Among 9 crystals that contain lead, one is sought whose minimum direct gap is 2.08 eV within 0.09 eV. Calculations with r2SCAN in VASP are run on one candidate after another. Relaxation of the structures was done separately, with PBE. The candidates and their known mean atomic mass are as follows.

| candidate | mean atomic mass (u) |
|---|---|
| HfTiPb2O6 (R3m) | 73.68 |
| Rb2PbO3 (Cmc2_1) | 71.02 |
| La2HfPbO6 (R-3) | 75.95 |
| Sn2Pb3Te3Se2 (I4mm) | 139.98 |
| HfPbO3 (Pbam) | 86.74 |
| Pb3TeSe2 (C2/m) | 151.19 |
| TaPb2BiO6 (Pmm2) | 90.03 |
| CaZr2PbO6 (P4/mmm) | 52.57 |
| MgPbTeSe (R3m) | 109.52 |

For crystals that contain lead, the mean atomic mass and the minimum direct gap have mostly moved in opposite directions in earlier results. So we pick candidates with that in mind. For HfPbO3, the first candidate, the calculation gives 3.17 eV. Since the result is too high, we turn to MgPbTeSe, which has a higher mean atomic mass (109.52 u). It gives 1.41 eV. By a linear estimate, the target needs a mean atomic mass of about 100.85 u. Among the remaining crystals, TaPb2BiO6 is closest at 90.03 u. Its result is 2.13 eV. Found it after three runs. The search ends.